### The strain along [11-20] under uniaxial stress required for a chosen maximum zone-centre phonon frequency without LO shift in LaH2F (P6/mmm)

At which strain along [11-20] under uniaxial stress does the maximum zone-centre phonon frequency without LO shift of LaH2F (P6/mmm) come to 1124.9 cm⁻¹, to within 1.0 cm⁻¹? We answer this question with PBEsol calculations in GPAW. The admissible settings for a run are -0.8, 0, +0.8 and +1.6 %. No other values can be treated.

A first calculation at -0.8 % gives a value of 1143.1 cm⁻¹.

The first run was made at the extreme setting, and the value obtained is too high. Only settings on one side remain, so 0 % is taken next. It gives 1125.4 cm⁻¹.

This value is close enough to 1124.9 cm⁻¹, and the search is complete after two runs.